## The elastic constant C11 of crystals that contain gallium compared with a target value

Sought: a crystal among 15 crystals that contain gallium whose elastic constant C11 is 101.0 GPa, within 1.0 GPa. The elastic constant C11 is obtained with PBE+D3(BJ) in VASP, for one candidate at a time.

Earlier calculations provide the mean nearest-neighbour distance of every candidate. The values are shown below.

| candidate | mean nearest-neighbour distance (Å) |
|---|---|
| Ga4Te3S (P3m1) | 2.52 |
| GaIn3Se4 (P3m1) | 2.62 |
| GaIn3Se3S (P3m1) | 2.59 |
| AlGaSeS (P3m1) | 2.40 |
| Ga4TeSe3 (P3m1) | 2.49 |
| Ga2SeS (P-6m2) | 2.41 |
| GaInSe3 (R3m) | 2.52 |
| GaInS2 (P3m1) | 2.44 |
| ScGaO3 (P3m1) | 1.93 |
| GaInTe2 (R3m) | 2.70 |
| GaCuO2 (P4mm) | 2.00 |
| GaSe (P-6m2) | 2.46 |
| Ga4Te2SeS (P3m1) | 2.49 |
| GaInS2 (P-3m1) | 2.44 |
| Ga3InSeS3 (P3m1) | 2.43 |

Earlier results for crystals that contain gallium show that those with a larger mean nearest-neighbour distance mostly have a lower elastic constant C11. This was used to guide the choice of candidates.

The calculation for the first candidate, GaCuO2, yields 102.8 GPa. A crystal with a larger mean nearest-neighbour distance is required, as the last value is too high. Ga2SeS, whose mean nearest-neighbour distance is 2.41 Å, yields 100.8 GPa. The target 101.0 GPa is thereby met, so this crystal was taken as the one looked for.